My goal was a minimum direct gap of 4.119 eV for SiGeSn2O8 (Cmm2), within 0.040 eV, by adjusting the biaxial strain in the (010) plane. I did the calculations in GPAW at the HSE06@PBE level. The atomic positions and cells were taken from a prior PBEsol relaxation. Of all the settings, only -3.6, -2.4, -1.2 and 0 % are open to me for runs.

My first run, at -1.2 %, gave 3.584 eV. The result fell short of the target. I needed a second point to find the direction, so I tried 0 %. That gave 3.314 eV. A linear estimate from the two latest runs gives about -3.6 %. The nearest available setting is -3.6 %, and there the result was 4.113 eV. That meets the target: at -3.6 % the value is 4.113 eV. It took three runs in all.